Searching among crystals that contain platinum for a target band gap

Using HSE06 in VASP 6.6.1, we compute the band gap of 12 crystals that contain platinum one by one until a candidate reaches 1.8 eV within 0.1 eV. All calculations use structures that we first relax with PBEsol. For every candidate, the mean atomic mass is already known and appears in the table below.

| candidate | structure | mean atomic mass (u) |
|---|---|---|
| ScPtSb | half-Heusler | 121 |
| KPt2Se3 | R-3m | 111 |
| PtPbTeS | R3m | 140 |
| BaPtO3 | P6_3mc | 76 |
| LuPtSb | half-Heusler | 164 |
| Pt2BrN | P-4m2 | 121 |
| ZrPtSi | half-Heusler | 105 |
| Na2Pt | P6_3/mmc | 80 |
| PtO | P4_2/mmc | 106 |
| PdPtTe2Se2 | P2/m | 119 |
| Rb2PtC2 | P-3m1 | 78 |
| Sr2NiPtO6 | P-3m1 | 53 |

The choice of candidates follows a trend seen in earlier results for crystals that contain platinum. In these, a higher mean atomic mass usually comes with a smaller band gap.

We start with LuPtSb and obtain a band gap of 0.6 eV. Since the result is too low, the next candidate has a lower mean atomic mass. PtPbTeS (140 u) gives 0.0 eV. PtPbTeS departs from the expected trend and moves the value away from the target. Other factors than the mean atomic mass play a role, and the search continues. Since the result is too low, the next candidate has a lower mean atomic mass. ZrPtSi (105 u) gives 1.8 eV. This crystal is therefore the one we look for, and the search ends.